This search concerns BaTiO3 (cubic perovskite): which strain along [110] under uniaxial stress brings its minimum direct gap to 1.833 eV, within 0.004 eV? Each run is a calculation with PBEsol in Quantum ESPRESSO 7.5. The available settings are limited to 0, +0.5, +1 and +1.5 %, and no runs can be made at other values.

At +1.5 %, the first calculation yields 1.809 eV.

The first value, obtained at the extreme setting, falls short of the target. Only one side is left open, and the next run, with +1 %, gives 1.836 eV.

This agrees with the target of 1.833 eV within the tolerance. The search stops.

Interpolating between the runs gives about +1.056 % for a value of exactly 1.833 eV.